My aim was to find the share of S replaced by Se for which the lattice parameter c of Hf3P2S3 (P-62m) comes to 3.5656 Å with an accuracy of 0.0010 Å. I did this with PBE in GPAW. Only 0, 33.3, 66.7 and 100 % could be used as settings in my runs.

The first calculation was at 66.7 %, and the result was 3.5429 Å. With the value too low and only one point so far, I needed a second run to see the trend. At 0 % I got 3.5661 Å. Because this result is within the tolerance of the target, I did not need any further runs.